Here we search 17 crystals of space group P4/mmm for one with a Debye temperature of 365.8 K, with a tolerance of 20.0 K. Each step is an r2SCAN calculation in the unnamed code for a single candidate.

We already have the mean atomic mass for all the candidates, as listed here.

| candidate | mean atomic mass (u) |
|---|---|
| HfNbGe2 | 104 |
| Zr2TiNbN4 | 47 |
| Ba2GaSbO6 | 56 |
| Ta2RuW | 162 |
| TiAl6W | 49 |
| TiGa | 59 |
| BaCaHf2O6 | 63 |
| Zr3HfN4 | 64 |
| TiAlCo2 | 48 |
| In2Ru | 110 |
| ZrTiC2 | 41 |
| AgMo3 | 99 |
| ZrTiN2 | 42 |
| CuIr2W | 158 |
| Ge2SeS | 64 |
| ZnSnPF | 59 |
| Li2MgBi | 62 |

For crystals of space group P4/mmm, earlier results suggest that a higher mean atomic mass usually goes with a lower Debye temperature. This helps us decide which candidate to try.

Our first calculation is for Ta2RuW, with a result of 339.7 K. Since the value falls short, we look for a lower mean atomic mass. CuIr2W has 158 u, and its result is 368.7 K. This crystal matches the target closely enough, and the search is complete.